# On the share of Al replaced by Ga required for a given band gap in AlN (wurtzite)

At which share of Al replaced by Ga does the band gap of AlN (wurtzite) reach 2.37 eV, within 0.10 eV? This was determined by PBEsol calculations in VASP. Results can be obtained at 0, 25, 50, 75 and 100 %, but not at intermediate or further settings.

The first run, at 0 %, gives 4.11 eV. With the first run at the outermost setting and its value too high, only settings on the opposite side are left to consider. The next run, at 25 %, gives 3.46 eV. From a linear estimate based on the last two runs, about 67 % is expected to give the target. The calculation is therefore run at 75 % and returns 2.39 eV. As this lies within the tolerance around the target value, 2.37 eV, the search stops here after three runs.